### Searching among crystals of space group R-3c for a wanted bulk modulus

We want to find, among 12 crystals of space group R-3c, a crystal with a bulk modulus of 109 GPa, allowing 3 GPa either way. The bulk modulus is calculated for one candidate after another with PBEsol in the unnamed plane-wave code. Earlier calculations give the formation energy for every candidate, as shown in the following table.

| candidate | formation energy (eV/atom) |
|---|---|
| LiBiO3 | -1.2457 |
| Zr3N | -1.0210 |
| Y2O3 | -3.6049 |
| Gd2O3 | -3.4930 |
| Cs6BrCl3O | -1.7566 |
| AgAu2Sn3 | -0.1493 |
| Zr3C | -0.4301 |
| ScInO3 | -2.4864 |
| Sc2O3 | -3.6059 |
| CuAu2Sn3 | -0.1571 |
| MgCO3 | -2.1233 |
| Al2S3 | -1.1128 |

When we look at earlier results for crystals of space group R-3c, a higher formation energy tends to go with a lower bulk modulus. That gives us a sensible way to choose.

The first candidate is Cs6BrCl3O, and its bulk modulus comes out as 12 GPa.

Since the value falls short, we look for a lower formation energy. Y2O3 has -3.6049 eV/atom, and its result is 147 GPa.

If the formation energy and the result were linked by a straight line, the target would sit at about -3.0846 eV/atom. We choose Gd2O3, whose formation energy of -3.4930 eV/atom is closest, and get 136 GPa.

To bring the value down toward the target, we try ScInO3, with a higher formation energy of -2.4864 eV/atom. The result is 156 GPa.

The result for ScInO3 moved away from the target, against the rule of thumb. So the formation energy is not all that counts, and we go on with the search. We are above the target, so we go to MgCO3, whose formation energy of -2.1233 eV/atom is higher. This gives 111 GPa.

This is within the tolerance of the target, so this crystal is the one we were looking for.